Crystals that contain sulfur: search by minimum direct gap

This search goes through 11 crystals that contain sulfur until one reaches a minimum direct gap of 0.779 eV within 0.030 eV. Calculations use rev-vdW-DF2 in VASP, one candidate at a time.

Previous calculations provide the volume per atom of every candidate, as listed below.

```
candidate         volume per atom (Å³)
ZrHfS4 (P-3m1)                   22.18
W4TeSe3S4 (Pm)                   19.86
PtSO (P3m1)                      14.22
Ge4TeSeS2 (Cm)                   23.54
Zn3SnS4 (Pm)                     24.11
Sn8TeSe5S2 (Pm)                  27.28
SrBiS2F (P4/nmm)                 22.83
Ga3In5S8 (P3m1)                  24.82
Ge8TeSe4S3 (Pm)                  23.21
W4TeS7 (R3m)                     19.20
WSeS (P-6m2)                     19.25
```

Among crystals that contain sulfur, a larger volume per atom has mostly gone with a smaller minimum direct gap in earlier results. The search uses this to pick candidates.

Starting with Sn8TeSe5S2, we obtain a minimum direct gap of 0.696 eV.

That is too low, so a crystal with a smaller volume per atom comes next: Ga3In5S8, with a volume per atom of 24.82 Å³. It gives 0.783 eV.

This crystal matches the target of 0.779 eV, and the search ends after two runs.